Calculations with LDA in GPAW 26.7.0 are used to find the pressure at which the lattice parameter a of OsO2 (rutile) comes to 4.3367 Å, within 0.0040 Å. For this question the available settings are 0, 5, 10 and 15 GPa. No other values can be computed.

Starting at 0 GPa, the calculation gives 4.3924 Å. It is known that pressure usually shortens the lattice parameters. As the value obtained so far is too high, the search moves to 5 GPa, and the result there is 4.3647 Å.

Following a straight line through the last two runs, the target lies near 10.1 GPa. The next run uses 10 GPa, the nearest setting, and gives 4.3390 Å. The target of 4.3367 Å is met at 10 GPa, with a value of 4.3390 Å, after three runs.

The runs described so far are gathered below, listed in the order in which they were performed.

| pressure (GPa) | a (Å) |
|---|---|
| 0 | 4.3924 |
| 5 | 4.3647 |
| 10 | 4.3390 |